Which of 12 crystals that contain manganese has a Fermi velocity of 4.9 ×10⁵ m/s, within 0.1 ×10⁵ m/s? Candidates are calculated one by one with PBE in Quantum ESPRESSO. Earlier calculations give the mean nearest-neighbour distance of each candidate:

| candidate | structure | mean nearest-neighbour distance (Å) |
|---|---|---|
| MnCrTe2 | P4/mmm | 2.87 |
| MnCoTeSe | P3m1 | 2.59 |
| MnSi | CsCl type | 2.42 |
| MnPd | R-3m | 2.70 |
| MnFe2Co | Pmmm | 2.45 |
| MnTlNi2 | Heusler | 2.66 |
| MnCuSe2 | R-3m | 2.62 |
| MnNi | P4/mmm | 2.53 |
| MnCrSe2 | P4/mmm | 2.68 |
| MnCoNi2 | F-43m | 2.47 |
| MnZnTe2 | P-3m1 | 2.89 |
| MnFePdPt | P4mm | 2.66 |

Among crystals that contain manganese, those with a larger mean nearest-neighbour distance mostly have a higher Fermi velocity, according to earlier results. The choice follows that.

Starting with MnNi gives 3.5 ×10⁵ m/s. The last result is below the target, so the search moves to a larger mean nearest-neighbour distance. MnTlNi2, with 2.66 Å, gives 4.6 ×10⁵ m/s. Linear estimate from the last two results: a mean nearest-neighbour distance near 2.70 Å. Of the remaining candidates, MnPd, at 2.70 Å, comes nearest. Result: 4.9 ×10⁵ m/s. The search ends here, after three runs. This crystal is the one sought.